This section asks which biaxial strain in the (100) plane gives TaNbMo4P6 (Cm) a density of 8.08 g/cm³, within 0.02 g/cm³. Each run is a PET-OMAD-S calculation in UPET 0.3.1. We can run calculations at -4.5, -3, -1.5 and 0 %, and at no other settings.

Our first run is at 0 % and gives 8.03 g/cm³. So far the value is too low. Since stretching a crystal usually lowers its density, the next run moves to the side that this points to, with -1.5 %, and gives 8.15 g/cm³. No available setting works here. The neighbouring settings -1.5 % and 0 % bracket the target of 8.08 g/cm³, yet both miss it by more than the tolerance. The closest result comes from 0 %, at 8.03 g/cm³. Drawing a straight line between the two results puts the target at roughly -0.6 %.